We search 11 crystals of space group Cmcm for a mean nearest-neighbour distance of 2.398 Å within 0.020 Å, running PET-OMat-S+D3(BJ) in UPET 0.3.1 for one candidate after another.

For all candidates, the mean atomic mass is known in advance:

| candidate | mean atomic mass (u) |
|---|---|
| CuAgSe | 83.5 |
| CrSbO4 | 39.6 |
| WMo3S8 | 60.7 |
| Li4TiO4 | 15.5 |
| PbZrO3 | 69.3 |
| LiTaO3 | 47.2 |
| CrAsO4 | 31.8 |
| La3NbO7 | 56.5 |
| CuBiSCl2 | 75.1 |
| NbCrO4 | 34.8 |
| AgAuS | 112.3 |

Among crystals of space group Cmcm, a higher mean atomic mass has mostly gone with a larger mean nearest-neighbour distance in earlier results. The search uses this to pick candidates. Starting with CuAgSe, we obtain a mean nearest-neighbour distance of 2.437 Å. Too high. The next candidate, CuBiSCl2, has a lower mean atomic mass of 75.1 u and gives 2.543 Å. CuBiSCl2 goes against the rule of thumb: its result is further from the target, so other factors besides the mean atomic mass matter. Since the value is too high, we choose WMo3S8, whose mean atomic mass is lower at 60.7 u. The result is 2.399 Å. This crystal matches the target of 2.398 Å, and the search ends after three runs.